Matching a wanted density for TiTaC2 (R-3m) by adjusting the strain along [0001] under uniaxial stress

The task is to find the strain along [0001] under uniaxial stress that puts the density of TiTaC2 (R-3m) at 10.03 g/cm³, with a tolerance of 0.01 g/cm³. We calculate with PBEsol, using VASP 6.6.1. The available settings are -1, 0, +1 and +2 %. There are no runs at any other setting.

We start at +1 %. That gives 9.98 g/cm³. The value so far is too low. Since stretching a crystal usually lowers its density, the next setting to try is -1 %, on the side that this points to. It gives 10.08 g/cm³. A straight line through the last two runs reaches the target at about 0.0 %. The nearest available setting is 0 %, which gives 10.03 g/cm³. Inside the tolerance. The search finishes after three runs.

Here are all the runs from above, in the order they were done.

```
strain (%)  density (g/cm³)
1                      9.98
-1                    10.08
0                     10.03
```